For BN (Fmm2), the question is what number of layers gives an ionisation energy of 6.871 eV, within 0.007 eV. Runs at different settings were calculated in GPAW with PBE0@PBE. A separate method, rev-vdW-DF2, was used to relax the crystal structures before these calculations were made. Calculations can only be carried out at the following settings: 1, 2, 3 and 5 layers.

Starting at 3 layers, the calculated value is 6.897 eV. The result lies above the target, but with only one run it is not clear which way to move. A second run at 2 layers gives 6.942 eV.

The result is further from the target than before. The next run is therefore at 5 layers, on the other side, and gives 6.870 eV. With this value inside the tolerance, the search is finished.